Setting the band gap of ScTa2AlO8 (P2) with the strain along [001] under uniaxial stress: a worked example

Which strain along [001] under uniaxial stress gives ScTa2AlO8 (P2) a band gap of 3.461 eV? We accept any result within 0.010 eV. To find out, we run PBEsol calculations in VASP. Keep in mind that only a few settings are available. They are 0, +1, +2 and +3 %.

Let us start with 0 %. The result is 3.518 eV. The first run sat at one end of the range of settings, and its result came out too high. That leaves settings on one side only. The next run, at +2 %, gives 3.392 eV. A linear estimate from the last two runs points to about +0.9 %. We cannot use that exact value. The closest setting is +1 %, and it gives 3.455 eV. This value lies within the tolerance. The search ends after three runs.